I wanted to find the biaxial strain in the (100) plane at which the density of TiMoN2 (C2/m) reaches 7.278 g/cm³, within 0.010 g/cm³, using PBEsol calculations in the unnamed plane-wave code. My runs are restricted to a fixed set of settings, namely -0.8, 0, +0.8 and +1.6 %.

I started at -0.8 % and obtained 7.499 g/cm³. So far the result is too high. It is known that stretching a crystal usually lowers its density. On that basis I continued with 0 %, which gave 7.427 g/cm³. From a straight line through the last two runs I expected the target near +1.66 %. The run at +1.6 %, the nearest setting, gave 7.277 g/cm³. The result lies within the tolerance of the target, so no further runs are needed.